**What biaxial strain in the (010) plane gives AlGaIn2O6 (Cm) the band gap we are after**

You wanted to know what biaxial strain in the (010) plane brings the band gap of AlGaIn2O6 (Cm) to 1.66 eV, give or take 0.01 eV. I ran PBEsol calculations in GPAW 26.7.0 to find out. I should mention that the crystal structures were relaxed beforehand with r2SCAN, not with the method used here. I should mention that I'm limited to -0.5, 0, +0.5 and +1 %, and runs at any other setting aren't possible.

I started at −0.5 %, which gave 1.81 eV.

The first run used a setting at one end of the range, and its result was too high. That leaves only the settings on one side, so I tried 0 % next, which gave 1.76 eV.

Fitting a straight line to the last two runs points to about +1.00 %. The run at +1 %, as close to that as the settings allow, gave 1.65 eV.

That falls within the tolerance, so no further runs were needed.